Finding the biaxial strain in the (001) plane that gives W3MoO12 (Pmm2) a chosen mean nearest-neighbour distance

At which biaxial strain in the (001) plane does the mean nearest-neighbour distance of W3MoO12 (Pmm2) come to 1.8218 Å? The tolerance is 0.0010 Å. To answer this, I ran PET-MAD-S 1.6 calculations in UPET 0.3.1. We were limited to runs at 0, +0.75, +1.5 and +2.25 %.

The first calculation is at 0 %. The result is 1.8075 Å. So far the result is too low. Since stretching a crystal usually moves its atoms apart, the next setting should be +0.75 %. The run with +0.75 % gives 1.8145 Å.

The last two runs define a straight line. This line reaches the target at roughly +1.53 %. The run at the nearest setting, +1.5 %, gives 1.8219 Å. This result is within the tolerance of the target. The search ends here.